Finding the biaxial strain in the (001) plane that sets the volume per atom of Mg3ZnO4 (P-43m)

Here the biaxial strain in the (001) plane is varied until the volume per atom of Mg3ZnO4 (P-43m) lies within 0.006 Å³ of 12.202 Å³. Every run uses PBE and the program VASP 6.6.1. Runs are available at -1.5, -1, -0.5 and 0 % only, so the answer must be sought among these settings.

Starting at 0 %, the result is 12.236 Å³. Our value is too high at this stage. Since stretching a crystal usually gives it more volume, the next setting to try is -0.5 %, and it gives 12.198 Å³. The run at -0.5 %, giving 12.198 Å³, satisfies the condition, and the search ends after two runs.